Search over 14 crystals that contain yttrium for a volume per atom of 17.13 Å³, to within 0.60 Å³. Calculations: PET-OMat-S in UPET 0.3.1, one crystal at a time. The mean atomic mass of each candidate is already known:

| candidate | structure | mean atomic mass (u) |
|---|---|---|
| Y3Sc2GaN6 | P2/m | 42.53 |
| Y3ScCu4 | Im-3m | 70.73 |
| YBiSbBrO4 | I4/mmm | 70.44 |
| YSc2GaN4 | Pmmm | 38.07 |
| YSc2AlN4 | P1 | 32.73 |
| La3YTi4O12 | Im-3m | 44.45 |
| YAl8Ru4 | I4/mmm | 54.54 |
| YCo3B2 | P6/mmm | 47.89 |
| YCd4SbO4 | P4/mmm | 72.43 |
| YCd4BiO4 | P4/mmm | 81.15 |
| YAlInN3 | P4mm | 45.45 |
| LaYB8C4 | I4/mmm | 25.88 |
| Y3Au3SeS5 | R3 | 91.41 |
| Ba4Y2ScAlSe10 | Cm | 88.27 |

For crystals that contain yttrium, a higher mean atomic mass has mostly gone with a larger volume per atom in earlier results. This guides the choice here. Run 1: YCd4SbO4, with a volume per atom of 18.53 Å³. Result above target. Next candidate YBiSbBrO4, whose mean atomic mass of 70.44 u is lower. It gives 17.26 Å³. This is the crystal sought (target 17.13 Å³). Search stopped after two runs.